# The share of V replaced by Cr at which V3Si (Pm-3n) reaches a given density

For V3Si (Pm-3n), the density should be 6.61 g/cm³, within 0.04 g/cm³. Which share of V replaced by Cr gives this? SevenNet-0 calculations in SevenNet are used to find out. The available settings are 0, 16.7, 50, 83.3 and 100 %, and no others.

The calculation at 0 % comes first. It gives 5.76 g/cm³.

The first value was too low, and it came from an end setting. Only one direction is open. The next run uses 50 % and gives 6.22 g/cm³.

From the last two runs, a straight line puts the target at about 92 %. The nearest setting is 100 %. There we get 6.63 g/cm³.

The result is close enough to 6.61 g/cm³. The search ends after three runs.